Using LDA in SIESTA, I went through 12 crystals of space group R3m one at a time to find one with a minimum optical phonon frequency of 47.7 cm⁻¹, allowing 5.0 cm⁻¹. The volume per atom of each candidate was already known from earlier calculations:

```
candidate   volume per atom (Å³)
ZnHgTeSe                    27.9
NaBiPI                      28.0
GaInS2                      22.7
WTeS                        20.1
In5Sb2As2P                  29.7
BiSbTe2Se                   30.4
AlBAsN                      12.2
GeSb2Se4                    25.2
Al5Sb2As2P                  24.5
Al2SbP                      24.3
MoSe2                       19.6
VBiC2                       16.4
```

Earlier results for crystals of space group R3m showed that those with a larger volume per atom mostly had a lower minimum optical phonon frequency, so I used that to guide the choice.

First I calculated GaInS2. Its minimum optical phonon frequency was 58.0 cm⁻¹. The result was above the target, so the next candidate needed a larger volume per atom. I chose Al2SbP (24.3 Å³), which gave 70.7 cm⁻¹. The step to Al2SbP led away from the target, against expectation, so the volume per atom did not tell the whole story. The search continued. Since the value was too high, I went for ZnHgTeSe, with a larger volume per atom of 27.9 Å³. It came out at 28.8 cm⁻¹. Joining the last two results with a straight line gave about 26.3 Å³ for the volume per atom needed. I picked GeSb2Se4 (25.2 Å³), the nearest one left, and got 49.5 cm⁻¹. That was within the tolerance of the target, so this crystal was the one I was looking for.